The question was at which share of Ge replaced by C the lattice parameter a of Si3Ge2Sn (Cm) reaches 12.5823 Å, within 0.0900 Å. It was answered by calculations with PET-OMat-S in UPET 0.3.1. Calculations are restricted to the settings 0, 25, 50 and 100 %, and no others can be run.

A first run was made at 0 % and gave 13.4679 Å. Since the first run already used an extreme setting and its value came out too high, the search could only continue in one direction. The next run was made at 50 %, which gave 12.5564 Å. This lies within the tolerance, and the search was stopped after two runs.